## Dependence of the volume per atom of RhTe2 (CdI2 type) on the biaxial strain in the (0001) plane and search for a target value

The aim is to identify the biaxial strain in the (0001) plane for which the volume per atom of RhTe2 (CdI2 type) equals 22.9 Å³ to within 0.1 Å³. This is addressed by calculations with the unnamed plane-wave code at the PBEsol level. Runs can be carried out at -2.4, -1.2, 0, +1.2 and +2.4 % and at no other settings.

The search is started at 0 %, which yields 23.4 Å³. The last value was found to be too high. This points to the side of -1.2 %, because stretching a crystal usually gives it more volume, and a value of 23.1 Å³ was obtained with that setting. A linear estimate from the last two runs places the target at about -2.0 %. The calculation is therefore performed at -2.4 %, the closest available setting, and yields 22.9 Å³. The target of 22.9 Å³ is met at -2.4 %, where 22.9 Å³ is obtained.